**Finding the pressure at which KCdI3 (cubic perovskite) reaches a chosen lattice parameter a**

Suppose we need KCdI3 (cubic perovskite) with a lattice parameter a of 5.541 Å, within 0.020 Å. Which pressure achieves this? Calculations with PBEsol in VASP will tell. Calculations are available only at the following settings: 0, 2, 4, 6 and 8 GPa.

Starting at 4 GPa, the calculation yields 5.621 Å.

Recall that pressure usually shortens the lattice parameters. The value so far being too high, the next run takes 6 GPa, and the result is 5.539 Å. That value lies close enough to the target of 5.541 Å, and the search stops after two runs.